Here is the question. At which biaxial strain in the (001) plane does the in-plane stress of FeCo2Pd (I4/mmm) reach -5.9 GPa, within 0.5 GPa? We answer it with r2SCAN calculations in VASP 6.6.1. The catch is that runs exist for -2.4, -1.2, +1.2 and +2.4 % and for nothing in between.

We start at +1.2 %. The result is 2.2 GPa. The value came out too high. What we know is that more stretching needs more tensile stress. So -1.2 % is the sensible next step. It gives -2.7 GPa. A linear estimate from the last two points puts the target near -2.8 %. We run at -2.4 %, the closest available setting. That gives -5.8 GPa. That is close enough to the target. The search took three runs.